Calculations with SevenNet-0 in SevenNet were performed for one candidate at a time, in order to identify among 14 crystals with the wurtzite structure one whose transverse speed of sound is 1.655 km/s, within 0.050 km/s. Known values of mean atomic mass for the candidates are given in the table.

| candidate | mean atomic mass (u) |
|---|---|
| ZnS | 49 |
| InAs | 95 |
| ZnO | 41 |
| MgSe | 52 |
| GaAs | 72 |
| ZnTe | 96 |
| CuO | 40 |
| NbN | 53 |
| GeSn | 96 |
| InN | 64 |
| WN | 99 |
| MgO | 20 |
| InP | 73 |
| CdSe | 96 |

The selection was guided by earlier results for crystals with the wurtzite structure, in which a higher mean atomic mass is mostly accompanied by a lower transverse speed of sound.

The search was begun with CuO, for which 1.712 km/s was obtained. As the value exceeded the target, ZnO, whose mean atomic mass is higher at 41 u, was calculated next and gave 2.655 km/s. Against the rule of thumb, ZnO led away from the target. The mean atomic mass is thus not the sole factor, and further candidates were considered. As the value exceeded the target, GaAs, whose mean atomic mass is higher at 72 u, was calculated next and gave 2.308 km/s. This result is too high, so a candidate with a higher mean atomic mass was taken next: ZnTe, with a mean atomic mass of 96 u. It gave 1.688 km/s. Since the result corresponds to the target of 1.655 km/s, this crystal was taken as the one sought.